# Working out the pressure needed for a given change in volume per atom in In2Pt (antifluorite)

The question was at which pressure the change in volume per atom of In2Pt (antifluorite) would reach -2.56 %, within 0.10 %, and we answered it with PBEsol calculations in GPAW. Only the settings 1, 2, 3 and 4 GPa are admissible for the calculations.

The first run, at 4 GPa, gave -3.27 %. That first run, at the outermost setting, gave a value that was too low. Nothing lay past it, so we went the other way to 2 GPa, and the result was -1.72 %. Going by a straight line through the two latest results, the target sat at roughly 3.1 GPa. The closest setting on offer was 3 GPa, which came out at -2.52 %. The run at 3 GPa gave -2.52 %, which met the target of -2.56 %. In all we had made three runs.